## A target minimum optical phonon frequency for Sb (R-3m): search over the biaxial strain in the (0001) plane

The minimum optical phonon frequency of Sb (R-3m) is to be brought to 81.56 cm⁻¹, within 2.00 cm⁻¹. The required biaxial strain in the (0001) plane is found by runs with PBEsol, done in VASP 6.6.1. No settings other than -2, -1, 0, +1 and +2 % can be used for the runs.

First, 0 % is tried. It gives 88.62 cm⁻¹.
This result is too high. To find the direction, a second run is needed. At +2 %, it gives 70.06 cm⁻¹.
From a linear estimate, the target is expected near +0.8 %. So +1 % is used, as the closest setting. The result is 80.48 cm⁻¹.
This lies within the tolerance of the target. The search is finished after three runs.